For GeO2 (rutile), the aim is to locate the biaxial strain in the (110) plane at which the density equals 6.029 g/cm³ within 0.008 g/cm³. The runs below were done with PBEsol in Quantum ESPRESSO 7.5. Calculations for this entry are available only at 0, +0.5, +1 and +1.5 %.

Starting at 0 %, the calculation gives 6.135 g/cm³. The value so far is too high, and since stretching a crystal usually lowers its density, the next setting to try is +0.5 %, which gives 6.084 g/cm³. By a linear estimate from the last two runs, the target should lie near +1.04 %. Using the closest available setting, +1 %, gives 6.033 g/cm³. This meets the target of 6.029 g/cm³ within the tolerance, and the search is complete.

For reference, every run mentioned so far appears below, in the sequence in which it was performed.

| strain (%) | density (g/cm³) |
|---|---|
| 0 | 6.135 |
| 0.5 | 6.084 |
| 1 | 6.033 |